Which of 13 crystals that contain indium has a transverse speed of sound of 4.70 km/s, within 0.08 km/s? To answer this, candidates are calculated one after another using MACE-MPA-0 in MACE. The search is guided by the mean atomic mass, which is already known for all candidates:

```
candidate     structure  mean atomic mass (u)
In2Ni2SnSb        P-4m2                    98
InAu2BiO4         P-3m1                    98
Sc2GaInO6           R-3                    37
In2CS              P3m1                    68
Mg2InCuS4         I-42m                    44
Ga4In4Sb3As5       P3m1                    92
Al3InN4           P-43m                    31
AlInS3              R3c                    48
InCoSn2           P-6m2                   103
ZnIn4CuO8         F-43m                    51
ScIn3O6              Cm                    49
La2LuInO6            R3                    66
NaSrIn3P4         P-43m                    64
```

Among crystals that contain indium, a higher mean atomic mass has mostly gone with a lower transverse speed of sound in earlier results. This trend is used to choose which candidate to try. First to be calculated is Ga4In4Sb3As5, with a transverse speed of sound of 2.10 km/s. With the value below the target, a candidate with a lower mean atomic mass is needed, and Al3InN4 (31 u) gives 4.73 km/s. With this the search is complete after two runs: this is the crystal required.